### Looking for the right volume per atom among crystals of four elements

We have 13 crystals of four elements and want the one with a volume per atom of 11.76 Å³, allowing 0.40 Å³. The volume per atom is calculated with LDA in Quantum ESPRESSO 7.5 for one candidate at a time.

Each candidate comes with a known mean atomic mass, shown in this table.

```
candidate           mean atomic mass (u)
GaBSbAs (Pmm2)                      69.3
HfTiGe2O6 (Fm-3m)                   46.8
Ba2HfPbO6 (P4/mmm)                  75.6
Mo2AsPO (P2/m)                      62.8
Sr2ZnMoO6 (Fm-3m)                   43.3
ZrTiMo2N4 (Pmm2)                    48.4
HfNb2VN4 (P2/m)                     58.9
MnNi3B2C2 (P-6m2)                   34.6
Cs2Al2Br3F3 (R3m)                   61.6
TaNb2VN4 (Pmm2)                     59.2
WMoSiGe (Pmm2)                      95.1
Sr2RuSnO6 (I4/m)                    49.1
TiMnPb2O6 (P4/mmm)                  61.3
```

Earlier results for crystals of four elements show that those with a higher mean atomic mass mostly have a larger volume per atom. We use this to guide the choice.

Our first run is for Cs2Al2Br3F3, which gives 24.47 Å³.

Since we are above the target, we move to a lower mean atomic mass and try MnNi3B2C2, with a mean atomic mass of 34.6 u. This gives 7.85 Å³.

Drawing a straight line through the last two points, we expect the target at a mean atomic mass of about 41.0 u. We pick Sr2ZnMoO6, whose mean atomic mass of 43.3 u is nearest, and get 11.94 Å³.

This lies within the tolerance of the target, so we have found our crystal.